For Ti3V2Si3 (P6_3/mcm), the share of V replaced by W is varied until the density reaches 5.4 g/cm³ within 0.2 g/cm³, with each run calculated by PET-MAD-S 1.6 in UPET. At settings other than 0, 25, 50, 75 and 100 %, no runs could be done.

At 100 %, the first calculation gives 8.2 g/cm³. With the first run at the limit of the range and its value too high, only the settings on the far side were left to try. 50 % came next and gave 6.5 g/cm³.

A straight line through the last two runs reaches the target at about 18 %. The nearest available setting is 25 %, which gives 5.7 g/cm³. The last step was in the right direction but too short. Continuing to 0 % gives 4.8 g/cm³. The neighbouring settings 0 % and 25 % gave results on either side of 5.4 g/cm³, but neither came within the tolerance. The closer of the two was 25 %, with 5.7 g/cm³. A straight line between the two results reaches 5.4 g/cm³ at about 17 %.